Which of 10 crystals that contain arsenic has a minimum direct gap of 1.899 eV, within 0.040 eV? Candidates were calculated one at a time with revPBE+D3(BJ) in Quantum ESPRESSO. Before these calculations, the structures had been relaxed with PBE. The mean atomic mass of each candidate was already known and is listed below.

```
candidate   structure  mean atomic mass (u)
NaAsSeS           R3m                  52.2
GaAlAs2           R3m                  61.6
Al3As2P         I-4m2                  43.6
AlAs         wurtzite                  51.0
Ga3As2P         I-4m2                  65.0
GaBSbAs           R3m                  69.3
GaAlAs2         P-4m2                  61.6
Al2AsP          P2_13                  40.0
Al3Ga4As7         R3m                  63.2
AlGa6As5P2         Cm                  63.0
```

For crystals that contain arsenic, a higher mean atomic mass had mostly gone with a smaller minimum direct gap in earlier results, and this was used to decide which candidate to try.

The first candidate was NaAsSeS, with a minimum direct gap of 1.606 eV.

The value was below the target. A lower mean atomic mass was needed, and Al3As2P, at 43.6 u, gave 1.900 eV.

This crystal met the target within the tolerance, so the search ended here.